Tuning the mean nearest-neighbour distance of Cu (fcc) by pressure

We search for the pressure that brings the mean nearest-neighbour distance of Cu (fcc) to 2.5154 Å, with a tolerance of 0.0030 Å. Each run uses MEAM in LAMMPS. The choice of settings is limited to 0, 2.5, 5, 7.5 and 10 GPa.

The search begins at 0 GPa, with a result of 2.5550 Å. The value so far is too high. Since pressure usually brings the atoms closer together, the next run uses 5 GPa. It gives 2.5274 Å. Fitting a straight line to the last two results puts the target near 7.2 GPa. The run at 7.5 GPa, the nearest setting, gives 2.5152 Å. The value is close enough to the target, so the search ends after three runs.